# Finding the biaxial strain in the (110) plane at which Sc3V3Tl2C2 (P-4m2) reaches a given strain normal to the plane

Using UPET and PET-OMat-S, we sought the biaxial strain in the (110) plane at which the strain normal to the plane of Sc3V3Tl2C2 (P-4m2) comes to −0.3 %, with a tolerance of 0.1 %. The calculations are limited to -1, -0.5, +0.5 and +1 %.

At −0.5 %, the starting value is 0.3 %. The current value is too high. A crystal that is stretched in a plane usually gets thinner across it, so +0.5 % is the next choice, and it gives −0.3 %. The target, −0.3 %, is met within tolerance, and the search ends.